# Candidates among films with (11-20) faces for a required electron affinity

Among 10 films with (11-20) faces, a crystal with an electron affinity of 2.963 eV (tolerance 0.070 eV) is sought. Candidates are calculated one after the other with HSE06 using VASP 6.6.1. The geometries used here had been relaxed with PBEsol.

Earlier calculations have given the band gap for every candidate. These values are collected below.

```
candidate         crystal structure                    film  band gap (eV)
Al3Sb2As(11-20)                P3m1                   4.2 Å           2.23
CdHgS2(11-20)                  P3m1                   4.2 Å           2.85
ZrSiC2(11-20)                   R3m                   6.6 Å           1.43
AlH3(11-20)                    R-3c                   4.4 Å           4.16
GeTe(11-20)                     R3m                  10.4 Å           0.77
RbKZn2P2(11-20)                   –  8 Å, Rb at the surface           2.04
Sc3C2F(11-20)                 P-3m1                   9.9 Å           1.27
GeSn2Te2S(11-20)               P3m1                   8.4 Å           1.00
B3BiSbAs(11-20)                P3m1                   7.3 Å           0.88
Al3GaSb4(11-20)                 R3m                  10.9 Å           1.04
```

For films with (11-20) faces, a smaller electron affinity has mostly been found together with a larger band gap in earlier results, and candidates are chosen on this basis. Starting with CdHgS2(11-20), the result is 3.601 eV. The value exceeds the target. Next, AlH3(11-20) is chosen for its larger band gap (4.16 eV), and 2.971 eV is obtained. This crystal is accordingly taken as the one that was looked for, and no further crystals are examined.